# Worked example: finding the strain along [001] under uniaxial stress at which K2MgHfO4 (C2/m) reaches a chosen transverse strain

We want the strain along [001] under uniaxial stress that brings the transverse strain of K2MgHfO4 (C2/m) to -0.277 %, with a tolerance of 0.040 %. To find it, we run calculations with PBEsol in VASP at several settings. Keep in mind that results can be obtained for -2, -1, +1 and +2 % only, so those are the settings we can check.

Our first try is at -2 %, and it comes out at 0.432 %. With the result too high, we use a piece of physics: a crystal that is stretched in one direction usually shrinks across it. That puts the next setting at -1 %, and the calculation gives 0.214 %.

From the last two results, a straight line suggests about +1.3 %. So we try +1 %, the nearest available setting. The result is -0.206 %. The last step went the right way but not far enough, so we go further to +2 %. This gives -0.409 %. Here the search runs out of settings. Between the neighbours +1 % and +2 % the result passes through -0.277 %, but neither lands within the tolerance. We report +1 % as the closest, with -0.206 %, and note that a straight line between the two results meets the target at about +1.3 %.